Using PET-MAD-S 1.6 in UPET 0.3.1, candidates from 17 crystals of three elements are calculated one after another until one has a density of 5.3 g/cm³, within 0.4 g/cm³. Each candidate's mean atomic mass is known beforehand, as listed below.

```
candidate,mean atomic mass (u)
Cs2HgO2 (I4/mmm),99.68
Sr2AuN (Cmcm),96.55
Ta5MoN6 (P-6m2),90.40
Lu3TlC (Pm-3m),148.26
ZrTiN2 (R3m),41.78
PbAs2S4 (Pnma),69.33
Lu4SeS3 (Pm-3m),109.38
In2Au2C3 (R3m),94.23
GeSn2N4 (Pm),52.30
Ga4As3N (P3m1),64.71
Al3GaSb4 (P-43m),79.71
TaWMo2 (P2/m),139.17
Ga2InN3 (I-4m2),49.38
VMoC2 (R-3m),42.73
In5BN6 (Cm),55.75
AlB5N6 (R3),13.76
Al6AsN5 (P3m1),25.57
```

Guide for crystals of three elements, from earlier results: a higher mean atomic mass mostly comes with a higher density.

Calculated first, In2Au2C3 has a density of 9.4 g/cm³. The result exceeds the target, so the search moves to a lower mean atomic mass: GeSn2N4 (52.30 u) yields 5.8 g/cm³. A straight line through the last two results puts the target at a mean atomic mass of about 46.48 u. Of those left, Ga2InN3 comes nearest (49.38 u) and gives 6.5 g/cm³. This runs against the rule of thumb: Ga2InN3 lands further from the target. Mean atomic mass is not the only factor. Since the value exceeds the target, ZrTiN2 follows, with a lower mean atomic mass of 41.78 u. It yields 5.1 g/cm³. This crystal is the one looked for, found after four runs.